**Data for HfGeSe4 (I4_1/a): maximum zone-centre phonon frequency without LO shift against strain along [100] under uniaxial stress**

Calculations with r2SCAN in the unnamed code were used to determine the strain along [100] under uniaxial stress at which the maximum zone-centre phonon frequency without LO shift of HfGeSe4 (I4_1/a) reaches 246 cm⁻¹, within 1 cm⁻¹. No settings other than -1.2, 0, +1.2 and +2.4 % were considered in the calculations.

A first run is made at 0 %. It gives 253 cm⁻¹.

The result lies above the target. To find the direction, a second run is performed at +1.2 %, which yields 250 cm⁻¹.

A straight line through the last two runs reaches the target at about +2.8 %. The nearest available setting is +2.4 %, which gives 246 cm⁻¹.

The target 246 cm⁻¹ is thereby reached within the tolerance, and no further runs were made.